**Al2B2SbN3 (Amm2): setting the volume per atom by varying the pressure**

The aim is to find the pressure that brings the volume per atom of Al2B2SbN3 (Amm2) to 13.8 Å³, with a tolerance of 0.1 Å³. Runs were done with PET-OMAD-S in UPET 0.3.1. Only a fixed set of settings can be used for the runs, namely 0, 2, 4, 6 and 8 GPa.

Starting at 0 GPa, the result is 14.2 Å³.
The value so far is too high. Since pressure lowers the volume per atom, the next run uses 2 GPa, which gives 13.8 Å³.
That lies within the tolerance, and no further runs were needed.